### Search for a prescribed net spin moment per atom among crystals of space group P-3m1 that contain antimony

This search identifies, among 8 crystals of space group P-3m1 that contain antimony, a crystal whose net spin moment per atom equals 0.71 μB within 0.05 μB, calculating one candidate at a time (PBE, VASP).

Each candidate's mean nearest-neighbour distance, taken from earlier calculations, is listed in the table.

| candidate | mean nearest-neighbour distance (Å) |
|---|---|
| EuCd2SbAs | 2.91 |
| GdMn2Sb2 | 2.81 |
| EuMg2Sb2 | 2.97 |
| ScMn2Sb2 | 2.69 |
| MnNiSb2 | 2.66 |
| WMoSb2 | 2.73 |
| NbMnSb2 | 2.74 |
| VWSb2 | 2.76 |

Among crystals of space group P-3m1 that contain antimony, a larger mean nearest-neighbour distance has mostly gone with a larger net spin moment per atom in earlier results, and this guides the search.

The calculation begins with GdMn2Sb2 and yields 3.03 μB. Since the value lies above the target, we turn to MnNiSb2, whose mean nearest-neighbour distance is smaller at 2.66 Å. It gives 0.72 μB. This crystal fulfils the requirement, and the search is complete after two runs.